Screening films that contain molybdenum for a target density of states near the Fermi level

Using PBEsol in GPAW, I calculate the density of states near the Fermi level of 11 films that contain molybdenum one at a time until one reaches 0.738 states/eV per atom within 0.020 states/eV per atom. I list below the known mean nearest-neighbour distance of the candidates, as obtained in earlier calculations.

| candidate | crystal structure | film | mean nearest-neighbour distance (Å) |
|---|---|---|---|
| TiMo(010) | Cmmm | 11.6 Å | 2.644 |
| MoAs2(100) | C2/m | 4.0 Å | 2.529 |
| WMoGe2(10-10) | – | 8 Å, Ge at the surface | 2.500 |
| MnMo(010) | Cmmm | 8.5 Å | 2.545 |
| MoB(001) | Cmcm | 7.7 Å | 2.031 |
| Ti2AlMo(110) | Heusler | 8.9 Å | 2.647 |
| W2Mo3(100) | – | 13 Å, Mo at the surface | 2.615 |
| MoB2(11-20) | P6/mmm | 7.6 Å | 1.936 |
| MoSi(001) | P2_13 | 4.8 Å | 2.454 |
| Al12Mo(001) | Im-3 | 3.8 Å | 2.670 |
| WMoSi2(10-10) | P-3m1 | 8.1 Å | 2.456 |

The choice follows what earlier results show for films that contain molybdenum, namely that the density of states near the Fermi level tends to rise with the mean nearest-neighbour distance. The search begins with MoB(001). Its density of states near the Fermi level is 0.683 states/eV per atom. Since this falls short, the next candidate should have a larger mean nearest-neighbour distance. I choose MoSi(001), at 2.454 Å, and get 0.684 states/eV per atom. The result is below the target. Next is WMoGe2(10-10), with a larger mean nearest-neighbour distance of 2.500 Å, which gives 0.719 states/eV per atom. This crystal meets the target, and I end the search.